Search for the share of Cu replaced by Ru that gives Cu (fcc) the wanted density

Here the question is at what share of Cu replaced by Ru the density of Cu (fcc) comes to 10.83 g/cm³ within 0.20 g/cm³, and it is answered by PBEsol calculations run in VASP 6.6.1. At 0, 25, 50, 75 and 100 %, and at no other setting, runs could be performed.

At 100 %, the initial value is 12.54 g/cm³. Here the opening run sat at a limit of the range and came out too high. The search therefore turns to the remaining side, where 75 % gives 11.68 g/cm³.

Joining the last two runs by a straight line gives an estimate of about 50 %, and the closest setting that can be used, 50 %, gives 10.86 g/cm³. The result meets the target of 10.83 g/cm³ within the tolerance, which ends the search.